The target is a mean nearest-neighbour distance of 1.864 Å for AlGa2InO6 (Cm), with a tolerance of 0.001 Å, and the setting to be varied is the biaxial strain in the (001) plane. The calculations are done with PBEsol in VASP. It should be kept in mind that the runs are restricted to the settings -1.6, -0.8, 0, +0.8 and +1.6 %.

Starting at 0 %, the calculation returns 1.858 Å. So far the value is too low. Since stretching a crystal usually moves its atoms apart, the next setting should lie on the side that corrects this, and +1.6 % was chosen. It gave 1.864 Å. This is close enough to the target to end the search, which took two runs in total.